**Al5Ga3Sb8 (Cm): the share of Sb replaced by As for a given lattice parameter b**

The question is which share of Sb replaced by As brings the lattice parameter b of Al5Ga3Sb8 (Cm) to 8.03 Å within 0.03 Å. It is answered by runs with PET-OMat-S+D3(BJ) in UPET. Results can be obtained at 0, 12.5, 62.5, 75 and 100 % only.

The first run, at 12.5 %, gives 8.61 Å. The result lies above the target. The direction is not yet known from a single run. A second run at 0 % gives 8.69 Å. The last step went the wrong way. The next run is on the other side, at 75 %. It gives 8.19 Å. The linear estimate from the last two runs is about 99 %. The next run uses the nearest available setting, 100 %, and gives 8.03 Å. This lies within the tolerance. The search ends after four runs.